Selecting a crystal by elastic constant C44 from a set of crystals of space group P4/mmm that contain oxygen

We want to find, among 10 crystals of space group P4/mmm that contain oxygen, a crystal with an elastic constant C44 of 44.53 GPa, allowing 2.00 GPa either way. The elastic constant C44 is calculated one candidate after another with SevenNet-l3i5 in SevenNet.

From earlier calculations we have the formation energy for each candidate. These values are shown below.

```
candidate   formation energy (eV/atom)
BaSr2Hf3O9                     −3.3721
La3TiAl2O9                     −3.2607
SnPbSO2                        −0.8543
BaTaNO2                        −2.3131
Mg2ZrSnO6                      −1.9532
Sr2NbAsO6                      −2.3458
CaHf2PbO6                      −2.8981
BaSrPb2O6                      −1.6471
NaLaZr2O6                      −3.0860
SrCaSn2O6                      −2.1179
```

For crystals of space group P4/mmm that contain oxygen, earlier results indicate that formation energy and elastic constant C44 mostly run against each other. A higher formation energy tends to mean a smaller value of elastic constant C44, and we let this steer the search.

1. For NaLaZr2O6, our first candidate, the result is 48.12 GPa.
2. Since the result is too high, we choose CaHf2PbO6, whose formation energy of −2.8981 eV/atom is higher. The calculation gives 61.21 GPa.
3. With CaHf2PbO6 the value moved the wrong way, which shows that the formation energy is not the only thing that matters. We carry on. We are above the target and therefore move to a higher formation energy. For Sr2NbAsO6, at −2.3458 eV/atom, we find 51.02 GPa.
4. The straight line through the two latest results meets the target at a formation energy of about −1.9940 eV/atom. Among the remaining crystals Mg2ZrSnO6, with −1.9532 eV/atom, is closest, and its result is 44.00 GPa.

The result meets the condition, so this is the crystal sought, found after four runs.